The pressure at which Cs2TlAuI6 (P4/mmm) reaches a chosen lattice parameter c

For Cs2TlAuI6 (P4/mmm), the lattice parameter c is to be brought to 11.303 Å, within 0.040 Å, by choosing the pressure. Calculations with PET-OMAD-S in UPET at different settings settle the question. Here the available settings are 0, 2, 4 and 8 GPa, and results exist for no others.

The first run, at 4 GPa, gives 11.198 Å. The result up to now is too low. It is known that pressure usually shortens the lattice parameters, so the setting should be changed in that sense, and we therefore try 0 GPa, obtaining 11.696 Å. Since the results at 0 GPa and 4 GPa bracket the target, we choose 2 GPa, which lies between them, and obtain 11.387 Å. The target of 11.303 Å lies between the results for 2 GPa and 4 GPa, which are neighbouring settings, yet neither result is within the tolerance. The closer of the two is 2 GPa, with 11.387 Å, and a straight line between the two results reaches the target at about 2.9 GPa.